Calculations with PBE, done in VASP 6.6.1, are used to find the shear strain between [1-100] and [11-20] at which the minimum direct gap of Fe2SnPbO6 (R3) comes to 0.531 eV, within a tolerance of 0.006 eV. For reference, the available settings are 0, +2.25, +4.5 and +6.75 %, and no others.

A first run is made at +6.75 %. The result is 0.414 eV. Since the first run already used the outermost setting and fell short, only one side of the range is left to try. With +4.5 %, the value comes out at 0.451 eV. A straight line through the last two runs reaches the target at about -0.4 %. The nearest available setting is 0 %, which gives 0.531 eV. With this, the target of 0.531 eV is reached within the tolerance, and no further runs are needed.